**Thickness of a film with (11-20) faces and the electron affinity of AlN (wurtzite)**

Calculations with HSE06@PBE in GPAW show at which thickness of a film with (11-20) faces the electron affinity of AlN (wurtzite) comes to 2.55 eV, within 0.02 eV. A separate relaxation with PBEsol gave the crystal structures used here. The calculations can be done at 4.7, 6.2, 7.8 and 9.4 Å only.

First, a run at 6.2 Å. It gives 2.68 eV. This is too high. One run does not show which way to go. So a second run is made at 4.7 Å. It gives 2.96 eV. That step made things worse. The next run is on the other side, at 7.8 Å, and gives 2.56 eV. This is within the tolerance, and the search ends.